The task: find the biaxial strain in the (001) plane at which the density of ReMoTe2S2 (Imm2) comes to 7.76 g/cm³, within 0.01 g/cm³. The runs use PBEsol in VASP. Only a limited set of settings is available. It consists of -1, 0, +1 and +2 %.

At +2 %, the first run gives 7.72 g/cm³.

We know that stretching a crystal usually lowers its density. The current value is too low. This points to +1 % as the next setting. The result is 7.75 g/cm³.

This is within the tolerance. The search ends.